Searching crystals that contain fluorine for a chosen minimum direct gap

Let's find which of 14 crystals that contain fluorine reaches a minimum direct gap of 6.21 eV, within 0.30 eV. The minimum direct gap of each candidate comes from PBE0 in VASP 6.6.1, one at a time. We took the structures as relaxed with PBEsol and then ran the calculations on them. What we already know for every candidate is the mean atomic mass, listed here.

| candidate | structure | mean atomic mass (u) |
|---|---|---|
| BaSrF4 | P4/nmm | 50.16 |
| SrCaF4 | P4/nmm | 33.95 |
| ScF3 | ReO3 type | 25.49 |
| LuF3 | ReO3 type | 57.99 |
| Ba3Y2O5F2 | I4/mmm | 58.98 |
| BaCuSF | P4/nmm | 62.98 |
| ScTlF4 | P4/mmm | 54.22 |
| CsRbTiF6 | P3m1 | 42.25 |
| NbO2F | Amm2 | 35.98 |
| BaLiTeF | P4/nmm | 72.72 |
| BaClF | P4/nmm | 63.93 |
| BaCuTeF | P4/nmm | 86.87 |
| SrMgF4 | P4/nmm | 31.32 |
| Cs2InAgF6 | Fm-3m | 60.25 |

So for crystals that contain fluorine, the earlier results suggest a rule: when the mean atomic mass is higher, the minimum direct gap is mostly smaller. We use that to pick candidates.

1. For the first run we take CsRbTiF6 and get 7.92 eV.
2. Too high. We go to a higher mean atomic mass and take ScTlF4, whose mean atomic mass is 54.22 u. That gives 6.67 eV.
3. Fitting a straight line through the last two results gives a mean atomic mass near 58.62 u. We pick Ba3Y2O5F2, at 58.98 u, the nearest one left, and get 6.05 eV.

This result falls within the tolerance, which makes this crystal the one being looked for.